Finding the biaxial strain in the (001) plane that gives Y2Zr2O7 (Fd-3m) a chosen mean nearest-neighbour distance

The biaxial strain in the (001) plane is adjusted until the mean nearest-neighbour distance of Y2Zr2O7 (Fd-3m) lies within 0.001 Å of 2.118 Å. Each run uses PET-OMat-S+D3(BJ) as implemented in UPET 0.3.1. The search is restricted to -2.4, -1.6, -0.8 and 0 %, since runs are possible at these settings alone.

The initial setting is 0 %. It gives 2.134 Å. The last result was too high. The correction follows from the fact that stretching a crystal usually moves its atoms apart. The next run was made at -1.6 %. This gave 2.122 Å. A straight line through the last two runs reaches the target at about -2.13 %. The nearest available setting is -2.4 %, which gives 2.116 Å. No available setting gives a result within the tolerance. The target of 2.118 Å is bracketed by the neighbouring settings -2.4 % and -1.6 %. Of these, -2.4 % comes closest, with 2.116 Å. A straight line through the two results meets the target at roughly -2.13 %.

For reference, the following table gathers the runs in their original order.

```json
[
  {"strain (%)": 0, "mean nearest-neighbour distance (Å)": 2.134},
  {"strain (%)": -1.6, "mean nearest-neighbour distance (Å)": 2.122},
  {"strain (%)": -2.4, "mean nearest-neighbour distance (Å)": 2.116}
]
```